The aim was to find the biaxial strain in the (100) plane at which the band gap of Pb4TeSeS2 (Pm) reached 0.335 eV, within 0.007 eV. Each run was a PBE calculation in VASP 6.6.1. Relaxed structures were taken from prior rev-vdW-DF2 calculations. The calculations could be set up only at the following settings: 0, +0.75, +1.5 and +2.25 %.

The first run, at 0 %, gave 0.359 eV. Because the first run had already used an extreme setting and its value was too high, the search could only move in one direction. The next run used +0.75 %, which gave 0.335 eV. That value was close enough to 0.335 eV, and the search stopped there, having taken two runs.